Dependence of the density of Ba3CaNb2O9 (P-3m1) on biaxial strain in the (0001) plane

This section locates, by PBE calculations in VASP, the biaxial strain in the (0001) plane for which the density of Ba3CaNb2O9 (P-3m1) equals 5.571 g/cm³ within 0.010 g/cm³. Calculations are available only at 0, +1, +2 and +3 %.

The first run, at 0 %, gives 5.715 g/cm³. It is known that stretching a crystal usually lowers its density. As the result was too high, the search moved to +2 % and obtained 5.569 g/cm³.

This result lies within the tolerance, which ends the search after two runs. By interpolating between the runs, we estimate that exactly 5.571 g/cm³ corresponds to about +1.97 %.